**Picking a crystal by its minimum direct gap: a look at crystals of three elements**

Which of 12 crystals of three elements has a minimum direct gap of 2.3 eV, within 0.2 eV? To find out, we calculate the minimum direct gap with HSE06 in VASP, one candidate at a time. Before these calculations, the structures had been relaxed with PBEsol.

Each candidate's mean atomic mass is known in advance, as the table shows:

```
candidate  structure  mean atomic mass (u)
RhAsTe         P2_13                   102
HfSi2O6         C222                    37
YScO3            R-3                    36
NaBiS2          R-3m                    74
HfSi3O8         C222                    33
MgZn2O3        I-4m2                    34
Cd2SeS        Pmc2_1                    84
CsAsF6           R-3                    40
MgZnO2         I-42d                    30
GaBP2          P-4m2                    36
TiCu4S4        I-42m                    48
ZnSnP2         I-42d                    62
```

For crystals of three elements, earlier results show that mean atomic mass and minimum direct gap tend to move in opposite directions: a higher mean atomic mass mostly means a smaller minimum direct gap. We use this to pick the next candidate.

1. Our first calculation, for MgZn2O3, gives 3.2 eV.
2. The result is above the target, so we turn to a crystal with a higher mean atomic mass, namely CsAsF6 (40 u), which gives 7.9 eV.
3. With CsAsF6, the value moved away from the target rather than toward it. The mean atomic mass is a guide, not the whole answer, so we carry on. Being too high, the result points towards a higher mean atomic mass. The choice falls on RhAsTe (102 u), which gives 1.4 eV.
4. Since the value falls short, we look for a lower mean atomic mass and choose Cd2SeS, with 84 u. Its result is 1.9 eV.
5. The linear estimate from the last two results is a mean atomic mass of about 70 u. That makes NaBiS2, with 74 u, the nearest remaining match, and it gives 2.3 eV.

So this is the crystal we set out to find, and it took five runs to get there.